### Setting the band gap of ZrGeO4 (Cmmm) by varying the strain along [100] under uniaxial stress

To find out at which strain along [100] under uniaxial stress the band gap of ZrGeO4 (Cmmm) equals 2.83 eV to within 0.01 eV, a series of mBJ calculations was run in VASP 6.6.1. The geometries were not relaxed as part of these calculations, but had been relaxed beforehand with PBEsol. Only the settings 0, +1, +2 and +3 % were available for the runs.

At 0 %, the first calculation gives 2.90 eV. Run one used an end setting and came out too high. That leaves settings on one side only. Next is +1 %, which gives 2.86 eV. From a linear estimate based on the last two runs, the target should be reached at about +1.7 %. Running at the nearest available setting, +2 %, gives 2.83 eV. Since this result lies within the tolerance, the search was complete after three runs.